Tuning the volume per atom of Hf3Si3N8 (R3) by share of Hf replaced by Zr

At which share of Hf replaced by Zr does the volume per atom of Hf3Si3N8 (R3) reach 12.040 Å³, within 0.010 Å³? We answer this with calculations using PET-OMat-S in UPET 0.3.1. Runs can be done at 0, 33.3, 66.7 and 100 %, and at no other setting.

The first setting tried is 66.7 %, which gives 11.981 Å³. The result is too low, and one point does not give a direction. A second run at 0 % gives 11.849 Å³. A straight line through the last two runs reaches the target at about 97 %. The nearest available setting is 100 %, and it gives 12.044 Å³. No further runs are needed, because this value is within the tolerance. In total, the search took three runs.